### Adjustment of the thickness of a film with (100) faces to reach a chosen work function for ZrSiS (P4/nmm)

Target: a work function of 4.593 eV for ZrSiS (P4/nmm), within 0.010 eV. The setting varied is thickness of a film with (100) faces, and each run is carried out with PBE in CP2K. No intermediate settings are available, as runs are limited to 5.3, 8.9, 12.4 and 16 Å.

The search begins with a run at 16 Å. The result is 4.623 eV. The first run used a setting at the end of the available range, and its result was too high. Only settings on one side therefore remain, and the next to try is 12.4 Å, which gives 4.587 eV. This lies within the tolerance, so the search ends.